# Which biaxial strain in the (001) plane gives the wanted in-plane stress for SrCu2O2 (I4_1/amd)

Question: at which biaxial strain in the (001) plane does the in-plane stress of SrCu2O2 (I4_1/amd) come to -0.760 GPa, within 0.100 GPa? I answer it with MACE-MPA-0 calculations in MACE. Only -1.6, -0.8, +0.8 and +1.6 % can be computed, so I stay with those.

I start at -1.6 %. It gives -1.476 GPa. Current result: too low. Because more stretching needs more tensile stress, the next setting is +0.8 %. It gives 0.666 GPa. A straight line through the last two runs reaches the target at about -0.80 %. The nearest setting available is -0.8 %, which gives -0.710 GPa. This is close enough to -0.760 GPa. The search ends after three runs.